We look for a crystal with a band gap of 3.74 eV, allowing 0.08 eV, among 10 crystals of 5 elements. One candidate at a time is calculated with r2SCAN in GPAW 26.7.0. Values of the formation energy for all candidates, known from earlier calculations, are given here.

```
candidate              formation energy (eV/atom)
Al3GaIn2Sb2As4 (C2)                        -0.394
Cs2InAgCl4F2 (I4/mmm)                      -1.974
Cu2HgPbSeS3 (P1)                           -0.306
ScAlSnPbO6 (R3)                            -2.469
Al8SbAs4PN2 (Fmm2)                         -0.546
BaNaZrBiO6 (P4/nmm)                        -2.413
CdPb3Te2SeS (P1)                           -0.555
Cd2GeSnAsP3 (P1)                           -0.174
Na2CaYCuS4 (P-42m)                         -1.413
SrZrSnPbO6 (F-43m)                         -2.586
```

To choose among the candidates, we use what earlier results for crystals of 5 elements show: a higher formation energy mostly comes with a smaller band gap.

1. We begin with CdPb3Te2SeS. Its band gap comes out as 0.81 eV.
2. Since the result lies below the target, we turn to a crystal with a lower formation energy. This is ScAlSnPbO6, at -2.469 eV/atom, and it gives 2.81 eV.
3. The value is too low. A lower formation energy should help, so SrZrSnPbO6 (-2.586 eV/atom) is next. Its result is 3.76 eV.

This crystal meets the target of 3.74 eV, and the search stops after three runs.